### Finding a crystal with a set transverse speed of sound among crystals of three elements

Of 10 crystals of three elements, we looked for one with a transverse speed of sound of 4.7 km/s to within 0.1 km/s, calculating the transverse speed of sound with PBEsol in the unnamed plane-wave code for one candidate at a time. Earlier calculations had given the mean nearest-neighbour distance for every candidate, as listed below.

```
candidate  structure  mean nearest-neighbour distance (Å)
Ti2AlO5         Cmcm                                 1.89
Cu2SiTe3        Imm2                                 2.53
TaInO4          P2/c                                 1.96
Si2CO6            C2                                 1.49
AlCuIr          P3m1                                 2.54
GaIn2As3        P3m1                                 2.54
TaVC2           R-3m                                 2.13
V2InN       P6_3/mmc                                 2.22
CuAg2Sn           Pm                                 2.80
VWC2             R3m                                 1.96
```

We relied on a trend seen earlier for crystals of three elements, where those with a larger mean nearest-neighbour distance mostly had a lower transverse speed of sound.

1. We started with AlCuIr, which gave 2.7 km/s.
2. Since the result was too low, we chose Ti2AlO5, with a smaller mean nearest-neighbour distance of 1.89 Å. It gave 4.5 km/s.
3. The value fell short of the target, so we moved to a smaller mean nearest-neighbour distance and took Si2CO6 (1.49 Å), which gave 4.6 km/s.

That matched the target of 4.7 km/s, so the search stopped after three runs.